Identifying a crystal with a prescribed volume per atom among crystals that contain germanium

The goal was to identify which of 15 crystals that contain germanium has a volume per atom of 25.529 Å³ to within 0.600 Å³. For this purpose, the volume per atom was calculated with PET-OMat-S in UPET 0.3.1, one candidate after another. The mean atomic mass of each candidate is already known and is listed in the following table.

```json
[
  {"candidate": "Si2GeC", "structure": "I2_12_12_1", "mean atomic mass (u)": 35},
  {"candidate": "SiGe10Pb", "structure": "P1", "mean atomic mass (u)": 80},
  {"candidate": "CoPdGe", "structure": "P4/nmm", "mean atomic mass (u)": 79},
  {"candidate": "Ru4SiGe", "structure": "P4/mmm", "mean atomic mass (u)": 84},
  {"candidate": "PdPt3SiGe3", "structure": "Pm", "mean atomic mass (u)": 117},
  {"candidate": "Pd5PtGe3", "structure": "Amm2", "mean atomic mass (u)": 105},
  {"candidate": "Si2Ge3SnN8", "structure": "Imm2", "mean atomic mass (u)": 36},
  {"candidate": "SiGe4Sn", "structure": "Imm2", "mean atomic mass (u)": 73},
  {"candidate": "ScFeGe", "structure": "P-62m", "mean atomic mass (u)": 58},
  {"candidate": "ZrTi2VSi6Ge2", "structure": "C222", "mean atomic mass (u)": 46},
  {"candidate": "Si7Ge4C3", "structure": "R3m", "mean atomic mass (u)": 37},
  {"candidate": "SiGeSn2", "structure": "Imm2", "mean atomic mass (u)": 85},
  {"candidate": "VGeO4", "structure": "I4_1md", "mean atomic mass (u)": 31},
  {"candidate": "LaIr3SiGe", "structure": "P-6m2", "mean atomic mass (u)": 136},
  {"candidate": "Ca2AuGe", "structure": "Amm2", "mean atomic mass (u)": 87}
]
```

Earlier results for crystals that contain germanium show that those with a higher mean atomic mass mostly also have a larger volume per atom, and this trend guided the choice among the candidates.

The initial calculation, for Si2GeC, gives 15.549 Å³. The value falls short of the target, and we therefore selected SiGeSn2, whose mean atomic mass of 85 u is higher. Its calculation gives 28.943 Å³. Going by a linear estimate through the last two results, the target lies at a mean atomic mass near 72 u. Among the remaining crystals, SiGe4Sn is closest with 73 u, and it gives 25.248 Å³. With agreement within the tolerance, this crystal is the one sought, found after three runs.